We have 12 crystals that contain copper and want one whose density is 9.57 g/cm³, give or take 0.30 g/cm³. The density is calculated with VASP at the PBEsol level, one crystal at a time.

For every candidate we already know the mean atomic mass, as shown in the following table.

| candidate | structure | mean atomic mass (u) |
|---|---|---|
| Zr6ZnCu | Pm-3 | 84.5 |
| Li2CuP | P6_3/mmc | 27.1 |
| CuAgIrRu | P4mm | 116.2 |
| NiCu2Rh2 | Immm | 78.3 |
| Cu4AgIr | Pm | 92.4 |
| Cu3Ru | Cu3Au type | 72.9 |
| Na4MgCu | I422 | 30.0 |
| CuAgO | Cmcm | 62.5 |
| ZrAlCu2 | Heusler | 61.3 |
| Ni3Cu3Sn2 | Pm | 75.5 |
| Mg2Cu2CO | R3m | 34.0 |
| InCuAg | P3m1 | 95.4 |

For crystals that contain copper, earlier results suggest that the density is mostly higher where the mean atomic mass is higher. This is our guide in choosing the next candidate.

We begin with Cu4AgIr, which gives a density of 12.04 g/cm³.

We are above the target, so we go to Ni3Cu3Sn2, whose mean atomic mass is lower at 75.5 u. This gives 9.61 g/cm³.

This is within the tolerance, so this crystal is the one we were looking for.